Using PBE+D3 in CP2K 2026.2, we look for the biaxial strain in the (0001) plane at which Al3Ga5Se8 (P3m1) has a band gap of 0.73 eV, give or take 0.02 eV. The crystal structures were relaxed beforehand with PBE+D3(BJ), a different method from the one used for these values. The available settings are 0, +1, +2 and +3 %. Calculations at any other setting cannot be requested.

A first run at 0 % yields 1.00 eV. The first run used the setting at one end of the available range, and its result was too high. That leaves only the settings on one side, so the workflow moves on to +1 %, which gives 0.93 eV.

The linear estimate from the last two runs is about +3.9 %, so the next run is at +3 %, the nearest available setting. It gives 0.52 eV. A straight line through the last two runs reaches the target at about +2.0 %. The nearest setting available is +2 %, which gives 0.74 eV. With that, the target is reached within the tolerance and the workflow stops.